For Au2P3 (C2/m), we search for the share of P replaced by As that yields a lattice parameter b of 14.4587 Å, allowing a deviation of 0.0050 Å. Each trial is a calculation with PBEsol in VASP. A run is possible at each of 0, 5.56, 8.33 and 16.67 %, and these are the only settings we can use.

Starting at 16.67 %, we obtain 14.5575 Å. With the first setting at the end of the range giving a value that is too high, there is only one direction left in which to look. The search therefore continues with 5.56 %, which yields 14.4897 Å.

A linear estimate from the last two runs places the target at roughly 0.5 %, so the next run is at the nearest available setting, 0 %. It gives 14.4593 Å. The result is close enough to the target value of 14.4587 Å to fall within the tolerance, and the search is complete after three runs.